## Selecting from crystals of four elements by formation energy

Runs with PBEsol in VASP 6.6.1 are used to find a crystal with a formation energy of −1.119 eV/atom, within 0.060 eV/atom. There are 10 crystals of four elements to choose from, and they are calculated one at a time.

The volume per atom of each candidate is known from earlier calculations. The table lists these values.

| candidate | volume per atom (Å³) |
|---|---|
| AlFe2SbO6 (R3) | 10.5 |
| Mg4ZnHgAs4 (P3m1) | 20.6 |
| MgZn4CdSe6 (C2) | 23.9 |
| Hf2Ti2VN5 (C2/m) | 10.1 |
| GdZnPO (R-3m) | 16.4 |
| TiCrCN (R3m) | 9.0 |
| ZrWMo2N4 (P-3m1) | 10.3 |
| TaNb3Bi2P2 (Pmm2) | 19.0 |
| MgAg2SnSe4 (I-42m) | 26.8 |
| Ti4Nb4Si5Ge3 (Pm) | 15.3 |

Within crystals of four elements, the formation energy is mostly higher where the volume per atom is larger. This rule from earlier results directs the search.

Candidate 1 is Hf2Ti2VN5, with a formation energy of −1.795 eV/atom. This is below the target. The next crystal is Ti4Nb4Si5Ge3, whose volume per atom of 15.3 Å³ is larger. It gives −0.478 eV/atom. This result is too high. A crystal with a smaller volume per atom is therefore next. This is ZrWMo2N4, with a volume per atom of 10.3 Å³. It gives −0.783 eV/atom. The search ends without a match. The results so far place the wanted volume per atom between 10.1 Å³ and 10.3 Å³. None of the untried candidates has a volume per atom in that range. The closest result is that of ZrWMo2N4, at −0.783 eV/atom. The search used three runs in total.